This section searches 10 crystals of space group Immm that contain nitrogen for a shear modulus of 127.13 GPa within 2.00 GPa, calculating one candidate after another with PET-MAD-S 1.6 in UPET.

Values of formation energy for the candidates, from earlier calculations:

| candidate | formation energy (eV/atom) |
|---|---|
| Nb3CN2 | −1.03 |
| Sc3Al2N5 | −1.86 |
| Hf2NbCN2 | −1.50 |
| ScTi2N3 | −2.07 |
| Ti4VN5 | −1.84 |
| Y2In3N5 | −0.76 |
| Hf2VCN2 | −1.44 |
| YSc2N3 | −2.09 |
| Sc3In2N5 | −1.30 |
| HfTi2CN2 | −1.70 |

In earlier results for crystals of space group Immm that contain nitrogen, the shear modulus mostly falls as the formation energy rises: a higher formation energy goes with a lower shear modulus. The candidates are chosen accordingly.

The first run, on Nb3CN2, yields 116.22 GPa.

Too low. Next: Sc3In2N5, with a lower formation energy (−1.30 eV/atom). Result: 125.93 GPa.

This crystal is the one sought, and the search ends after two runs.